This page records a search for the share of Zn replaced by Cd at which the maximum zone-centre vibration frequency of ZnTe (zinc blende) comes to 168 cm⁻¹, with a tolerance of 1 cm⁻¹. All runs use PBEsol in VASP. Only the settings 0, 25, 50, 75 and 100 % are available for runs.

The first run, at 50 %, gives 172 cm⁻¹. The value is too high, but one run alone does not tell us which way to move. A second run at 0 % gives 181 cm⁻¹. From a straight line through the last two runs, the target should lie near 72 %. A run at 75 %, the nearest setting on offer, gives 166 cm⁻¹. No setting meets the tolerance. The target of 168 cm⁻¹ lies between the results for 50 % and 75 %, which are neighbours among the available settings, but neither is close enough. The nearer of the two is 75 %, at 166 cm⁻¹. A straight line between the two results reaches the target at about 67 %.